## A screen of point defects in crystals that contain nitrogen for a chosen defect formation energy

Using PET-OMat-S in UPET 0.3.1, the defect formation energy was computed candidate by candidate to find, among 13 point defects in crystals that contain nitrogen, one at 4.00 eV within 0.40 eV. Prior calculations supplied the outward shift of the neighbours for the candidates, which is tabulated as follows.

| candidate | crystal structure | defect | mean outward shift of neighbours (Å) |
|---|---|---|---|
| AlIn2N3 | Cmc2_1 | Al vacancy, cell of 23 atoms | 0.32 |
| Nb3CN2 | P-6m2 | N vacancy, cell of 23 atoms | 0.02 |
| Zr3CN | R3c | N vacancy, cell of 29 atoms | 0.08 |
| Hf5CN4 | R-3m | Hf vacancy (site 2 of 3), cell of 29 atoms | 0.08 |
| Hf3CN2 | P-3m1 | C vacancy, cell of 23 atoms | 0.06 |
| SiGe5N8 | I-4 | Si-on-Ge antisite (site 1 of 2), cell of 28 atoms | −0.10 |
| Si2GeN4 | P2_1/m | Si vacancy (site 1 of 2), cell of 27 atoms | 0.12 |
| ScAlN2 | P4/mmm | N vacancy (next to 4 Al and 2 Sc), cell of 63 atoms | 0.08 |
| ZrHf6TiC2N6 | Pm | C vacancy (site 1 of 2), cell of 31 atoms | 0.06 |
| HfSi2N4 | R3m | Si vacancy (3-fold site), cell of 27 atoms | 0.38 |
| Al3In5N8 | Cm | N vacancy (site 6 of 8), cell of 31 atoms | 0.03 |
| Si5GeN8 | Pm | Si vacancy (site 1 of 5), cell of 27 atoms | 0.14 |
| Si3Ge3N8 | Pm | Ge vacancy (site 2 of 3), cell of 27 atoms | 0.08 |

Among point defects in crystals that contain nitrogen, a larger outward shift of the neighbours had mostly gone with a higher defect formation energy in earlier results, and this was used to select the next candidate. The search started with the Si vacancy in Si2GeN4 and obtained 11.21 eV. The result exceeded the target, so a candidate with a smaller outward shift of the neighbours was calculated next. For the N vacancy in Nb3CN2, with 0.02 Å, the result was 3.85 eV. The result met the target of 4.00 eV within the tolerance, and this crystal was taken as the one sought.